For NiSb2O6 (P-31m), the aim is a lattice parameter c of 4.4241 Å, within 0.0050 Å. The question is what pressure gets there, and r2SCAN calculations in the unnamed code answer it. The calculations can only be run at a fixed set of settings: 0, 1.5, 3, 4.5 and 6 GPa.

To begin with, a calculation at 1.5 GPa yields 4.3930 Å. It is well established that pressure usually shortens the lattice parameters. Given that the current value is too low, 0 GPa is the natural next choice, and it yields 4.4213 Å. That meets the target within the tolerance, so no further runs are needed.